# Target volume per atom of Sb2Te3 (R-3m) and the corresponding strain along [1-100] under uniaxial stress

For Sb2Te3 (R-3m), the strain along [1-100] under uniaxial stress that brings the volume per atom to 32.35 Å³ within 0.01 Å³ was sought through calculations with SCAN+rVV10 in VASP. Results can be obtained at -1.6, -0.8, 0, +0.8 and +1.6 %, and at no other settings.

At 0 %, the first calculation yielded 32.29 Å³. The result up to this point was too low. This, together with the fact that stretching a crystal usually gives it more volume, led to +1.6 % being calculated next, and 32.42 Å³ was obtained. A straight line through the last two runs reaches the target at about +0.74 %. The nearest available setting, +0.8 %, gave 32.36 Å³. The value agrees with the target of 32.35 Å³ within the tolerance, and the search was therefore stopped after three runs.

All runs are summarized below in chronological order.

\begin{tabular}{lr}
\hline
strain (\%) & volume per atom (Å³) \\
\hline
0 & 32.29 \\
1.6 & 32.42 \\
0.8 & 32.36 \\
\hline
\end{tabular}